Using PBEsol as run in the unnamed code, calculations are performed for Nb2O5 (C2/c) at several values of the pressure until its band gap lies within 0.01 eV of 2.68 eV. Only the settings -2, 0, 0.7, 1.5, 3, 7.5 and 10 GPa are available for the runs.

The initial run is made at 1.5 GPa and gives 2.65 eV.

Because the result is too low and a single run cannot reveal the direction to take, a further calculation follows at 0 GPa. It gives 2.61 eV.

Drawing a straight line through the last two runs places the target near 2.63 GPa. The closest setting that can be used is 3 GPa, and there the result is 2.69 eV.

This is within the tolerance, and the search ends here after three runs.